## Locating the biaxial strain in the (10-10) plane at which V10Si3Sn3 (P-62m) reaches a target volume per atom

For V10Si3Sn3 (P-62m), we vary the biaxial strain in the (10-10) plane until the volume per atom matches 14.492 Å³ within 0.020 Å³. All runs use PBEsol in VASP 6.6.1. The available settings are limited to -3.6, -2.4, -1.2 and 0 %.

We start at 0 % and obtain 14.681 Å³. The current value is too high. Since stretching a crystal usually gives it more volume, the next run uses −1.2 % and gives 14.479 Å³. This satisfies the tolerance, and the search concludes.